Calculations with PBE in VASP are run on 15 crystals of space group P-4m2 that contain phosphorus in turn. The aim is a maximum zone-centre phonon frequency without LO shift of 296.03 cm⁻¹. The tolerance is 7.00 cm⁻¹. For each candidate, the volume per atom is already known from earlier calculations. The table shows these values.

| candidate | volume per atom (Å³) |
|---|---|
| Ga4AsP3 | 21.5 |
| Ca2PbP2 | 26.9 |
| Na2InAgP2 | 21.8 |
| Li2ZnCdP2 | 17.5 |
| In4SbP2N | 25.5 |
| Al4AsP3 | 21.5 |
| YGaP2 | 26.0 |
| Ga2SbP | 25.2 |
| In4AsP3 | 27.2 |
| Cr2PCl | 21.6 |
| Zn2PCl | 25.8 |
| GaIn3As2P2 | 26.5 |
| Ba2PbP2 | 34.0 |
| GaInP2 | 23.5 |
| AlInP2 | 23.4 |

For crystals of space group P-4m2 that contain phosphorus, earlier results show a trend. Where the volume per atom is larger, the maximum zone-centre phonon frequency without LO shift is mostly lower. The choice of candidates follows this trend.

1. Candidate one is Al4AsP3. It yields 450.52 cm⁻¹.
2. The target is lower than this result. The next choice is Ca2PbP2, whose volume per atom is larger, at 26.9 Å³. It gives 226.55 cm⁻¹.
3. A linear estimate from the last two results points to a volume per atom of about 25.2 Å³. The closest remaining candidate is Ga2SbP, with 25.2 Å³. Its result is 299.72 cm⁻¹.

This is the crystal the search was looking for. It was found after three runs.